The task is to find the thickness of a film with (010) faces at which Bi2O3 (P2_1/c) has an electron affinity of 2.88 eV, to within 0.05 eV. The electron affinity is calculated with PBEsol in SIESTA. Only the settings 4, 8.1, 12.1 and 16.2 Å are available for the runs, so the answer has to be one of these.

We start at 12.1 Å. The result is 3.09 eV. This is too high, and a single run does not show which way to go, so a second run is made at 8.1 Å. It gives 2.85 eV. This meets the target of 2.88 eV within the tolerance, and the search ends.